The goal is a density of 4.702 g/cm³ for InP (wurtzite), within 0.007 g/cm³, by adjusting the pressure. The runs below were done with Vashishta in LAMMPS. Only the following settings can be run: 0, 0.5, 1 and 1.5 GPa.

I started at 0 GPa, which gives 4.684 g/cm³.

So far the result is too low, and because pressure raises the density, the search moves to 0.5 GPa. That run gives 4.718 g/cm³.

Between the neighbouring settings 0 GPa and 0.5 GPa the result passes through 4.702 g/cm³, but neither run lands within tolerance, so no setting qualifies. The nearest is 0.5 GPa, giving 4.718 g/cm³. A linear estimate between the two places the target near 0.26 GPa.